For TiSi4C5 (R3m), the lattice parameter c should reach 38.925 Å, within 0.020 Å. The pressure needed is found with GFN1-xTB in tblite. The choice is limited to 0, 2, 4 and 6 GPa, since runs are possible only there.

The first run, at 6 GPa, gives 38.651 Å.

The value so far is too low. Since pressure usually shortens the lattice parameters, the next setting is 4 GPa, which gives 38.787 Å.

Through the last two results, a straight line meets the target at about 2.0 GPa, so the next run is at 2 GPa. It gives 38.930 Å.

The search therefore ends, since the result is within the tolerance.